The transverse strain of HfSiO4 (I4_1/amd) should reach -0.328 % within 0.030 %. The strain along [001] under uniaxial stress is varied to find the point. Method: GAM, program: VASP. Calculations can be done for -1, -0.5, +0.5 and +1 % and for no other settings.

First setting -0.5 %. The value comes out as 0.164 %. The result is too high. From physics, a crystal that is stretched in one direction usually shrinks across it. That points to +0.5 % as the next setting. +0.5 % gives -0.163 %. A straight line through the last two runs reaches the target at about +1.00 %. The nearest available setting is +1 %. It gives -0.326 %. The value is within the tolerance. The target was -0.328 %. Runs made: three runs.